# Screening crystals of two elements for a wanted maximum zone-centre phonon frequency without LO shift

This search goes through 10 crystals of two elements to find one with a maximum zone-centre phonon frequency without LO shift of 508.5 cm⁻¹, within 10.0 cm⁻¹. The maximum zone-centre phonon frequency without LO shift is calculated for one candidate at a time, using r2SCAN in the unnamed code. From previous calculations, we already know the mean nearest-neighbour distance of every candidate. They are listed below.

| candidate | mean nearest-neighbour distance (Å) |
|---|---|
| SrSe (rock salt) | 3.1368 |
| NiPt (CsCl type) | 2.5601 |
| CO2 (P4_12_12) | 1.3683 |
| VRu (CsCl type) | 2.5858 |
| Si7Ge (Amm2) | 2.3604 |
| NdTe (rock salt) | 3.2164 |
| TaW (Cmmm) | 2.7744 |
| MoP (P6_3/mmc) | 2.4503 |
| SrAl4 (I4/mmm) | 2.8004 |
| Li2Mg (cubic Laves) | 2.9285 |

Among crystals of two elements, a larger mean nearest-neighbour distance has mostly gone together with a lower maximum zone-centre phonon frequency without LO shift in earlier results, which helps guide the choice here.

The first candidate is CO2, and its maximum zone-centre phonon frequency without LO shift comes out as 1264.8 cm⁻¹.

To bring the value down, we choose a crystal with a larger mean nearest-neighbour distance, namely MoP (2.4503 Å). The result is 449.3 cm⁻¹.

A linear estimate based on the last two results lands at a mean nearest-neighbour distance of about 2.3718 Å. The nearest remaining candidate, Si7Ge (2.3604 Å), gives 509.0 cm⁻¹.

The result falls inside the tolerance, so this crystal is the one we were after.